This exercise looks for a Debye temperature of 289.46 K, within 10.00 K, among 9 crystals that contain gallium. Candidates are run one after the other with r2SCAN in the unnamed code. Previous calculations provide the mean nearest-neighbour distance of each candidate. The table lists them.

\begin{tabular}{lrr}
\hline
candidate & structure & mean nearest-neighbour distance (Å) \\
\hline
GaCdCuS3 & Cm & 2.3142 \\
Al5GaAs3N3 & P3m1 & 2.0615 \\
Ga2In2SbP3 & Cmm2 & 2.4757 \\
ZnGa2CdCu2S6 & P1 & 2.3004 \\
LuGa3 & Cu3Au type & 2.9452 \\
Al5Ga3Sb4As4 & Cm & 2.5251 \\
Al5GaP3N3 & P3m1 & 2.0336 \\
ScGaO3 & P6\_3cm & 1.9594 \\
Al3GaP4 & Pm & 2.3670 \\
\hline
\end{tabular}

Earlier results for crystals that contain gallium show that those with a larger mean nearest-neighbour distance mostly have a lower Debye temperature. This guides the choice of the next candidate.

The first candidate is Al5GaP3N3. Its Debye temperature comes out as 624.97 K. This is too high, so the next candidate has a larger mean nearest-neighbour distance: Al5Ga3Sb4As4, with 2.5251 Å. It gives 310.44 K. Since the value is above the target, the next choice is LuGa3, whose mean nearest-neighbour distance is larger at 2.9452 Å. The result is 283.05 K. The search ends with this crystal, which meets the target after three runs.